The aim is to find which of 15 crystals that contain tin has a maximum atomic spin moment of 3.0 μB, within 0.2 μB. The maximum atomic spin moment is calculated for one candidate at a time, with PBE+U in VASP.

The volume per atom of each candidate is known from earlier calculations. The following table lists these values.

```
candidate     structure  volume per atom (Å³)
Eu3Au4Sn4         I-43m                 28.73
La3CoSnO8          Cmcm                 15.18
K2Ni3SnF12         R-3m                 16.28
CsFeSnO4           Imm2                 21.56
K3MnSn2O7          C2/c                 19.65
EuNi4Cu5Sn4      I4/mcm                 16.35
Na2MnSnO4        Pmn2_1                 15.76
GdNiSn             Pnma                 20.99
Mn3SnP4O16           Pm                 12.67
CrGe2Sn7O20        C2/m                 11.74
TiMn4SnO8         I-4m2                 12.43
Eu2Rh3Sn5        Cmc2_1                 22.54
CaCr2SnO6            C2                 12.28
V7SnO12              P1                 11.10
Gd3In2Pd6Sn3       Pmmn                 21.22
```

Earlier results for crystals that contain tin point to a relation between volume per atom and maximum atomic spin moment. A larger volume per atom mostly comes with a larger maximum atomic spin moment. The search is guided by this relation.

The first candidate, Eu3Au4Sn4, gives 6.8 μB. Since the result lies above the target, a crystal with a smaller volume per atom is taken next: K3MnSn2O7, at 19.65 Å³, which gives 3.8 μB. A straight line through the last two points indicates a volume per atom of about 17.23 Å³, and EuNi4Cu5Sn4, whose volume per atom of 16.35 Å³ is the nearest among the rest, returns 6.7 μB. Contrary to expectation, EuNi4Cu5Sn4 lies further from the target. This shows that the volume per atom alone does not decide the outcome. Since the result is too high, V7SnO12 is chosen next for its smaller volume per atom of 11.10 Å³. It yields 1.9 μB. A straight line through the last two results puts the target at a volume per atom of about 12.30 Å³. Of the crystals left, CaCr2SnO6 comes nearest (12.28 Å³) and gives 3.0 μB. This value is within the tolerance. The search thus ends after five runs with this crystal.